The aim is to determine at which biaxial strain in the (001) plane the density of states near the Fermi level of TiW (Cmmm) reaches 1.35 states/eV per atom, within 0.01 states/eV per atom. This is addressed with calculations at the PBEsol level in the unnamed plane-wave code. Calculations are available only at -2, -1, 0, +1 and +2 %.

Initially, a run is made at -2 %. It returns 1.40 states/eV per atom. A value that is too high at the very edge of the range leaves only one direction open. Accordingly, -1 % is tried next, with a result of 1.37 states/eV per atom.

A straight line through the last two runs reaches the target at about -0.3 %. The nearest available setting lies at 0 %, where the result is 1.35 states/eV per atom. With this result inside the tolerance, the search is complete after three runs.